We have 10 crystals of space group Cmmm that contain niobium, and we want the one whose maximum zone-centre phonon frequency without LO shift comes to 186 cm⁻¹, give or take 20 cm⁻¹. Each candidate gets its own SevenNet-l3i5 calculation in SevenNet.

The mean atomic mass is known for each crystal on the list:

```
candidate   mean atomic mass (u)
TaNb                      136.93
TaNbO4                     56.31
NbRu3O8                    43.68
Nb2Se5                     82.95
Ba2SrNb3O9                 52.33
ZrNb3O8                    41.49
HfTi2NbO8                  41.26
Ta3Nb                     158.94
Ta3NbC4                    85.47
NbBiN2Cl2                  66.80
```

To choose the next candidate, we lean on earlier results for crystals of space group Cmmm that contain niobium, which show that those with a higher mean atomic mass mostly have a lower maximum zone-centre phonon frequency without LO shift.

We start with ZrNb3O8, and its maximum zone-centre phonon frequency without LO shift comes out as 558 cm⁻¹.

The result exceeds the target, so a higher mean atomic mass is needed. Ta3NbC4 has 85.47 u and gives 638 cm⁻¹.

That went the wrong way: Ta3NbC4 took us away from the target. The mean atomic mass is only a rough guide. We were above the target. Following the rule of thumb, we tried Ta3Nb, whose mean atomic mass of 158.94 u is higher. The result was 174 cm⁻¹.

This is the one, so we stop the search here.